For CsBrF (I4/mmm), we look for the biaxial strain in the (001) plane at which the volume per atom equals 30.521 Å³ within a tolerance of 0.070 Å³. The answer is found by running PET-OMAD-S calculations in UPET at several settings. Runs can be carried out at -1.5, -0.75, 0, +0.75 and +1.5 % and at no other settings.

The initial run is made at 0 % and gives 29.806 Å³. The value so far was too low, and since stretching a crystal usually gives it more volume, the search moved to +0.75 %, which gave 30.167 Å³. From a straight line through the previous two points, the target should lie at about +1.49 %. The run at +1.5 %, the closest setting available, returns 30.514 Å³. The result falls within the tolerance around the target 30.521 Å³, which ended the search after three runs.